To find the pressure that brings the lattice parameter a of SrTi2SnO6 (P4/mmm) to 3.913 Å (tolerance 0.002 Å), we ran a series of PET-OMat-S calculations in UPET. Within this study, runs can be made at 0, 1.5, 3 and 4.5 GPa and at no other setting.

At 0 GPa, the initial calculation yields 3.946 Å.

At this stage the result was too high. It is known that pressure usually shortens the lattice parameters, so 1.5 GPa was chosen next, giving 3.935 Å.

The linear estimate from the last two runs is about 4.5 GPa. Choosing the nearest setting, 4.5 GPa, gives 3.913 Å.

This lies within the tolerance, and the search for 3.913 Å ended after three runs.